This section searches 14 films with (11-20) faces for a surface energy of 2.309 J/m², with a tolerance of 0.080 J/m². The surface energy of each candidate is computed in turn with MACE at the MACE-MPA-0 level. For each candidate, the mean nearest-neighbour distance is already known from earlier calculations and is shown in the table.

```
candidate,crystal structure,film,mean nearest-neighbour distance (Å)
MgPbSeS(11-20),R3m,8.0 Å,2.58
Ti2AlN(11-20),P6_3/mmc,4.4 Å,2.17
VCoP2(11-20),P6_3/mmc,4.9 Å,2.24
CaAl2Si2(11-20),P-3m1,8.3 Å,2.59
AlInBAs3(11-20),P3m1,7.9 Å,2.29
GaIn2As3(11-20),P3m1,4.3 Å,2.53
TaNbC2(11-20),P-6m2,5.5 Å,2.06
Ti(11-20),hcp,8.7 Å,2.77
GaBSb2(11-20),R3m,6.1 Å,2.27
TlBiS2(11-20),R-3m,4.2 Å,2.70
NiSi2(11-20),P-3m1,7.1 Å,2.29
GaInAs2(11-20),R3m,8.3 Å,2.52
Tl3ICl2(11-20),P-6m2,9.2 Å,3.07
In3SbAs2(11-20),P3m1,6.6 Å,2.68
```

The choice was guided by earlier results for films with (11-20) faces, in which a larger mean nearest-neighbour distance mostly comes with a lower surface energy.

The first candidate is MgPbSeS(11-20), with a surface energy of 0.265 J/m².

Because the result is too low, TaNbC2(11-20) is calculated next, as its mean nearest-neighbour distance of 2.06 Å is smaller. It gives 2.318 J/m².

This is the crystal being searched for, and the search ends after two runs.